The search covers 12 crystals with the rock-salt structure, looking for a Fermi velocity of 10.651 ×10⁵ m/s with a tolerance of 0.300 ×10⁵ m/s. Each candidate is calculated separately with PBE in Quantum ESPRESSO. Before these calculations, the geometries were relaxed with PBEsol. The search can draw on the mean atomic mass, which is known for every candidate:

```
candidate  mean atomic mass (u)
TiB                       29.34
HgTe                     164.09
NiO                       37.35
TaC                       96.48
TiSi                      37.98
YBi                      148.94
NiSi                      43.39
ZnTe                      96.49
TaN                       97.48
AgBi                     158.43
PdBi                     157.70
CdTe                     120.00
```

The choice is guided by earlier results for crystals with the rock-salt structure: in these, a higher mean atomic mass mostly comes with a higher Fermi velocity. For TiB, the first candidate, the result is 5.808 ×10⁵ m/s. A value that is too low calls for a higher mean atomic mass, so CdTe, whose mean atomic mass is 120.00 u, is calculated next, giving 5.772 ×10⁵ m/s. Against the rule of thumb, the value for CdTe is further from the target than before. The mean atomic mass is therefore not all that counts, and further candidates follow. With the result below the target, the search moves to a higher mean atomic mass and takes AgBi (158.43 u), which gives 11.617 ×10⁵ m/s. The last two results, taken along a straight line, suggest a mean atomic mass of roughly 152.08 u. Among the candidates left, YBi with 148.94 u is the closest match and gives 7.423 ×10⁵ m/s. A linear estimate from the last two results places the target near a mean atomic mass of 156.24 u. The closest remaining candidate is PdBi (157.70 u), which yields 10.689 ×10⁵ m/s. This is the crystal that matches 10.651 ×10⁵ m/s, found after five runs.